**Search for a target refractive index at 193 nm among crystals that contain oxygen**

The search looks among 13 crystals that contain oxygen for one with a refractive index at 193 nm of 2.278, within 0.030. Candidates are calculated one by one with TASK in VASP 6.6.1. The crystal structures were relaxed beforehand with r2SCAN. The table lists the minimum direct gap of each candidate from earlier calculations.

| candidate | structure | minimum direct gap (eV) |
|---|---|---|
| LaAlO3 | R-3c | 5.3 |
| ZrSnPb2O6 | P4/mmm | 3.9 |
| Ti3Bi4O12 | I4/mmm | 3.2 |
| W3MoO12 | I4mm | 1.0 |
| Ta2ZnO6 | P4_2/mnm | 4.0 |
| LaSO | Cmce | 2.9 |
| TiO2 | Pbca | 3.2 |
| LaSeO | Cmce | 2.1 |
| PbTiO3 | cubic perovskite | 2.4 |
| La2AlGaO6 | R-3 | 5.7 |
| La2AlInO6 | R-3 | 5.9 |
| Ba2HfTiO6 | P4/mmm | 2.8 |
| La2ScAlO6 | R-3 | 5.6 |

Among crystals that contain oxygen, a larger minimum direct gap has mostly gone with a higher refractive index at 193 nm in earlier results. The search uses this to pick the next candidate.

First, TiO2 is calculated: 1.882. The result falls short of the target. LaAlO3, whose minimum direct gap is larger at 5.3 eV, follows and gives 2.547. A linear estimate from the last two results gives a minimum direct gap of about 4.5 eV. Of the remaining candidates, Ta2ZnO6 (4.0 eV) is closest. It yields 2.260. The crystal matches the target of 2.278. The search ends after three runs.